Calculations with rVV10 in the unnamed code are performed on one candidate at a time to find which of 13 crystals of space group C2/m that contain sulfur has a density of 3.91 g/cm³, within 0.10 g/cm³.

The table below lists the known mean atomic mass of each candidate.

```
candidate  mean atomic mass (u)
AsS2                      46.35
BiS2                      91.03
CoPS3                     37.22
PtWSe2S2                 100.16
HfPtS4                    83.64
SbS2                      61.96
VSnS4                     49.65
Zr2TaS6                   61.75
Ga2SeS4                   49.52
Ti2TaS6                   52.12
Ga2S5                     42.82
PS2                       31.70
In4Te3S3                  93.83
```

Among crystals of space group C2/m that contain sulfur, a higher mean atomic mass has been found in earlier results to go mostly with a higher density, and the selection was guided accordingly. Calculation of Ga2SeS4 as the first candidate yields 3.60 g/cm³. The result lies below the target. Accordingly, Ti2TaS6, whose mean atomic mass of 52.12 u is higher, is calculated next and gives 4.38 g/cm³. To lower the result, a crystal with a lower mean atomic mass is selected: VSnS4 (49.65 u). Its calculation yields 3.94 g/cm³. The target of 3.91 g/cm³ is reached within the tolerance, and the search was completed after three runs with this crystal.